## Selecting from crystals of space group C2/m by formation energy

This search goes through 15 crystals of space group C2/m, calculating the formation energy of each in turn with r2SCAN in the unnamed plane-wave code, until one reaches -1.058 eV/atom within 0.080 eV/atom. Each candidate's volume per atom, known from earlier calculations, is shown in the table.

| candidate | volume per atom (Å³) |
|---|---|
| Sc2Al2InN5 | 10.451 |
| MoAs2 | 16.958 |
| Ta4NbMo | 17.616 |
| Sc2InCu3O6 | 13.062 |
| Ba6NO3F2 | 21.737 |
| Y3Sc2GaN6 | 12.815 |
| TaNbVC3 | 10.477 |
| PdPt3Si8 | 15.944 |
| Si4Sn | 22.697 |
| VAu4 | 17.011 |
| SnPb3S4 | 26.139 |
| WP2 | 14.702 |
| Zr6C5 | 14.342 |
| ZnSnO3 | 12.196 |
| Na3LiH8Cl4O4 | 13.140 |

For crystals of space group C2/m, a larger volume per atom has mostly gone with a higher formation energy in earlier results. The choice is guided by that.

Starting with SnPb3S4 gives -0.619 eV/atom. Too high. Turning to a smaller volume per atom, the next candidate is Si4Sn (22.697 Å³), which gives 0.090 eV/atom. This time the rule fails: Si4Sn moves away from the target, so more than volume per atom is at play. The search proceeds. With the value too high, PdPt3Si8 is tried next for its smaller volume per atom of 15.944 Å³. Result: -0.358 eV/atom. Above target, so the search moves to a smaller volume per atom: ZnSnO3 at 12.196 Å³ gives -1.726 eV/atom. Drawing a straight line through the last two points suggests a volume per atom of roughly 14.026 Å³, so Zr6C5 (14.342 Å³) is next. It gives -1.034 eV/atom. Target reached: Zr6C5 gives -1.034 eV/atom, close enough to -1.058 eV/atom, after five runs in all.